This section looks for a maximum zone-centre phonon frequency without LO shift of 176 cm⁻¹ among 13 crystals that contain iodine, with a tolerance of 10 cm⁻¹. Calculations use PBE in VASP 6.6.1 and are done one by one. We already have the mean atomic mass for every candidate, as follows.

| candidate | structure | mean atomic mass (u) |
|---|---|---|
| Cu2IBr | Pmc2_1 | 83 |
| K6IBrO2 | P4/mmm | 47 |
| Rb2IBr | P4/mmm | 94 |
| BaI2 | fluorite | 130 |
| In3I2Br | P-6m2 | 113 |
| Cs2IBr | P4/mmm | 118 |
| TlI | zinc blende | 166 |
| KTlI2 | P-3m1 | 124 |
| Li4PbSe2I2 | P4/mmm | 72 |
| CsCaIBr2 | P4/mmm | 92 |
| Cs2RbI3 | I4/mmm | 122 |
| K2IBr | P4/mmm | 71 |
| LiNiIO6 | P312 | 32 |

The choice is guided by earlier results for crystals that contain iodine. In these, the maximum zone-centre phonon frequency without LO shift is mostly lower where the mean atomic mass is higher.

1. First candidate: Cs2RbI3. Result: 64 cm⁻¹.
2. This is too low. A crystal with a lower mean atomic mass is next: Rb2IBr, with 94 u. It gives 87 cm⁻¹.
3. The value is below the target, so we pick a lower mean atomic mass. Li4PbSe2I2 has 72 u and gives 406 cm⁻¹.
4. Drawing a straight line through the last two results gives a mean atomic mass near 88 u. Next is CsCaIBr2, with 92 u. It gives 179 cm⁻¹.

CsCaIBr2 satisfies the target with 179 cm⁻¹. The search ends after four runs.